**Determination of the pressure that yields a prescribed density in InNi2Au2Pd2Ge (P3m1)**

For InNi2Au2Pd2Ge (P3m1), the pressure giving a density of 11.958 g/cm³ within 0.030 g/cm³ is searched for, using SevenNet-l3i5 as implemented in SevenNet 0.13.0. The settings considered here are restricted to 0, 1.5, 3 and 6 GPa.

The first run, at 0 GPa, yields 11.678 g/cm³. It is known that pressure raises the density. With the current value too low, the calculation was therefore repeated at 3 GPa, which yielded 11.958 g/cm³. The result is therefore sufficiently close to the target of 11.958 g/cm³, and no further runs were needed.